Among 13 crystals of three elements, I want one whose formation energy is −0.884 eV/atom, within 0.100 eV/atom. I run PBE+U in VASP, one candidate after another.

Earlier calculations give the volume per atom of each candidate:

```
candidate,structure,volume per atom (Å³)
Sc2Mn2O7,Fd-3m,10.38
Gd12Fe6Sn,Im-3,25.47
MnIn3F6,P4/mnc,17.36
GdAl3Ni2,P6/mmm,16.10
Cs2VO3,Cmcm,20.28
Gd4IrSn,F-43m,27.82
Gd2AuAs3,Pnma,23.05
LiMn2F6,P321,11.91
K5CoO4,Pmn2_1,20.03
HfCo2O4,P4_1,11.92
Eu3Ni7B2,P-6m2,14.70
Lu4Mn3O10,I4/mmm,11.93
Gd6AlCd22,Fm-3m,23.92
```

Previous results for crystals of three elements link volume per atom and formation energy. Those with a larger volume per atom mostly have a higher formation energy, and I choose on that basis.

The first calculation, for LiMn2F6, gives −2.948 eV/atom. Too low a result was obtained, and the next candidate, Gd2AuAs3, was picked for its larger volume per atom of 23.05 Å³. Its result is −0.911 eV/atom. This crystal meets the target. Done after two runs.